What biaxial strain in the (0001) plane gives InAlN2 (P3m1) the density we are after

To find the biaxial strain in the (0001) plane at which InAlN2 (P3m1) has a density of 5.300 g/cm³ (within 0.008 g/cm³), I did a series of SevenNet-0 runs with SevenNet. I should mention that I'm limited to -1, -0.5, 0, +0.5 and +1 %, and runs at any other setting aren't possible.

Starting at -0.5 %, I obtained 5.337 g/cm³. Because stretching a crystal usually lowers its density, a value that is too high tells you which side of the range to search. I therefore went to +0.5 % and got 5.263 g/cm³.

Fitting a straight line to the last two runs points to about 0.00 %. The run at 0 %, as close to that as the settings allow, gave 5.300 g/cm³. That falls within the tolerance, so no further runs were needed.